# Identifying a crystal with a specified band gap among crystals of space group I4_1/amd

Among 9 crystals of space group I4_1/amd, a crystal is sought whose band gap lies within 0.20 eV of 1.70 eV. The band gap is obtained candidate by candidate from mBJ calculations in VASP. All calculations start from structures that had previously been relaxed with r2SCAN. The search can draw on the mean atomic mass, which is known for each candidate and listed below.

| candidate | mean atomic mass (u) |
|---|---|
| LiGaO2 | 27.2 |
| LiAlO2 | 16.5 |
| CaZnO2 | 34.4 |
| BaCu2O2 | 59.3 |
| CaCu2O2 | 39.8 |
| LiInO2 | 38.4 |
| MgCr2O4 | 27.5 |
| LuVSe4 | 90.3 |
| Cu2PbO2 | 73.3 |

For crystals of space group I4_1/amd, a higher mean atomic mass has mostly been accompanied by a smaller band gap in earlier results. This relation is used to direct the search.

1. The search started from CaCu2O2, for which the calculated band gap is 1.97 eV.
2. Since the value exceeds the target, the next candidate was chosen with a higher mean atomic mass. This is BaCu2O2, at 59.3 u, and the result was 1.62 eV.

The result matches the target of 1.70 eV, so this is the crystal that was looked for.